Target: a minimum direct gap of 4.94 eV, within 0.20 eV. Candidates: 12 crystals of space group P3m1. Method: LDA in SIESTA 5.4.2, one candidate per run. Before these calculations, all structures had been relaxed with PBEsol. The known mean atomic masses of the candidates are as follows.

| candidate | mean atomic mass (u) |
|---|---|
| AlGa5P6 | 46.79 |
| AlInP2 | 50.94 |
| ScAlN2 | 24.99 |
| Mg2Cd4Te3S3 | 81.44 |
| ZnCdSeS | 72.21 |
| MgZn2CdO4 | 41.43 |
| AlB3N4 | 14.43 |
| AlBN2 | 16.45 |
| Mg3BeO4 | 18.24 |
| Al2GaAs3 | 58.08 |
| YScN2 | 40.47 |
| ScAl5N6 | 21.99 |

For crystals of space group P3m1, mean atomic mass and minimum direct gap mostly move in opposite directions in earlier results. A higher mean atomic mass therefore suggests a smaller minimum direct gap. We start with Mg2Cd4Te3S3. It gives 0.30 eV. Since the value is too low, we try ScAl5N6. Its mean atomic mass of 21.99 u is lower. The result is 2.95 eV. Below the target, the search moves to a lower mean atomic mass and takes AlB3N4 (14.43 u). This gives 4.91 eV. The result is close enough to 4.94 eV, so this is the crystal looked for.